Goal: find the pressure that brings the density of Ta2CoRu (P4/mmm) to 14.768 g/cm³, give or take 0.030 g/cm³. Method: SevenNet-l3i5, code: SevenNet. The setup allows runs at 0, 4, 8 and 12 GPa and at nothing in between.

We start at 12 GPa and get 14.974 g/cm³. The current result is too high. It helps to recall that pressure raises the density. Following that, we moved to 8 GPa, with a result of 14.780 g/cm³. That is within the tolerance, so the search ends here.